Finding the thickness of a film with (110) faces at which AlAs (zinc blende) reaches a given band gap

The task is to determine at which thickness of a film with (110) faces the band gap of AlAs (zinc blende) comes to 1.447 eV within 0.020 eV. Each run is an HSEsol calculation in VASP. The crystal structures used here had been relaxed beforehand with another method, r2SCAN. Only the settings 6, 10, 14.1 and 18.1 Å are open to calculation, so the search proceeds over this list alone.

At 18.1 Å, the starting point, the result is 1.589 eV. With the first setting taken from one end of the range, the value it gives is too high, and so the search can only continue in one direction. Moving on to 14.1 Å, we obtain 1.490 eV. That moved towards the target without reaching it, so the next run goes on to 10 Å and yields 1.441 eV. That is close enough to 1.447 eV to meet the tolerance, and the search is therefore finished.